### Al5In2 (C2/m): setting the in-plane stress by changing the biaxial strain in the (100) plane

The target is an in-plane stress of -0.68 GPa for Al5In2 (C2/m), with a tolerance of 0.07 GPa. The biaxial strain in the (100) plane is varied, and each setting is calculated with LDA in GPAW. Only the values -1, -0.5, +0.5 and +1 % can be sampled in the calculations.

We start at +1 %. The result is 0.75 GPa. The value is too high at this point. We moved to -0.5 %, since more stretching needs more tensile stress. The new value is -0.26 GPa.

The last two runs, joined by a straight line, point to about -1.12 %. At -1 %, the nearest available setting, the result is -0.70 GPa. This meets the target of -0.68 GPa within the tolerance. The search ends.